**Finding the strain along [001] under uniaxial stress that gives MoSiGe (I4mm) the wanted volume per atom**

For MoSiGe (I4mm), we search for the strain along [001] under uniaxial stress that gives a volume per atom of 14.529 Å³, within 0.010 Å³. Each run uses PBE in CP2K 2026.2. Only -1.5, -0.75, 0, +0.75 and +1.5 % are available as settings for the runs.

We begin with +1.5 %, which gives 14.730 Å³. So far the result is too high. We know that stretching a crystal usually gives it more volume, so the next run uses 0 % and gives 14.593 Å³. From the last two runs, a linear estimate gives about -0.70 %. The nearest setting we can use is -0.75 %, and it gives 14.524 Å³. This meets the target of 14.529 Å³ within the tolerance, which ends the search after three runs.